Sought is the one among 13 films that contain selenium whose electron affinity equals 3.7 eV within 0.1 eV. Each candidate is calculated in turn with PBE using SIESTA 5.4.2. From earlier calculations, the band gap of every candidate is already known, as listed below.

| candidate | crystal structure | film | band gap (eV) |
|---|---|---|---|
| BeSe(11-20) | wurtzite | 7.3 Å | 3.349 |
| NaAgSe(110) | – | 10 Å, Ag at the surface | 0.727 |
| CsRbLu2Se4(010) | C2/m | 10.4 Å | 1.820 |
| Pb2SeS(11-20) | R-3m | 4.3 Å | 1.720 |
| Hg5Te2Se2S(11-20) | R3m | 4.5 Å | 1.625 |
| Cd4Se3S(010) | Cm | 10.8 Å | 1.586 |
| NaSbSeS(11-20) | R3m | 4.1 Å | 1.867 |
| Na2Au2TeSe(010) | Amm2 | 7.0 Å | 1.564 |
| Bi2SeO2(101) | I4/mmm | 3.7 Å | 1.629 |
| AlAgSe2(110) | I-42d | 6.4 Å | 1.497 |
| GaInSe3(11-20) | R3c | 10.2 Å | 0.550 |
| Cd5SeS4(11-20) | R3m | 4.2 Å | 2.318 |
| ZnHg2SeS2(11-20) | P3m1 | 8.3 Å | 1.287 |

Earlier results for films that contain selenium show that those with a larger band gap mostly have a smaller electron affinity. This guides the choice of candidates.

1. First comes ZnHg2SeS2(11-20), whose electron affinity comes out as 4.2 eV.
2. With the value above the target, Bi2SeO2(101) is tried next for its larger band gap of 1.629 eV. The result is 3.4 eV.
3. A straight line through the last two results puts the target at a band gap of about 1.501 eV. Of the candidates left, AlAgSe2(110) comes nearest (1.497 eV), and it gives 4.2 eV.
4. Since the result is too high, the next candidate has a larger band gap. Hg5Te2Se2S(11-20), with 1.625 eV, gives 3.6 eV.

That is close enough to 3.7 eV, so the search stops after four runs.